Target: a surface energy of 0.467 J/m², within 0.100 J/m². Candidates: 13 films that contain tungsten. Method: PET-OMAD-S in UPET, one candidate at a time. Earlier calculations provide the mean nearest-neighbour distance for all candidates, as listed here.

```
candidate,crystal structure,film,mean nearest-neighbour distance (Å)
W3Mo(010),P2_1/m,6.7 Å,2.6699
WO2(001),rutile,5.3 Å,1.9112
CaWO4(001),I4_1/a,5.8 Å,1.8749
Ir3W(0001),P6_3/mmc,6.6 Å,2.6387
TaWMo(010),Fmm2,11.5 Å,2.7042
W2Mo5(001),C2/m,5.2 Å,2.5280
TaWMo2(110),Heusler,6.7 Å,2.6781
NbWSi4(100),C2/m,4.0 Å,2.5627
HfWO4(010),Pmmm,10.3 Å,1.9626
TiWO5(100),Pmn2_1,3.8 Å,1.7829
NbW(100),Cmmm,11.3 Å,2.7026
WMo2(11-20),P-3m1,9.0 Å,2.6384
Pt3W(100),I4/mmm,7.8 Å,2.6415
```

Among films that contain tungsten, a larger mean nearest-neighbour distance mostly goes with a higher surface energy. Earlier results show this, and the search uses it.

The search begins with TaWMo2(110), which gives 3.184 J/m².

The result is above the target. Next is TiWO5(100), whose mean nearest-neighbour distance is smaller, at 1.7829 Å. It gives 0.485 J/m².

This crystal meets the target of 0.467 J/m². The search ends here.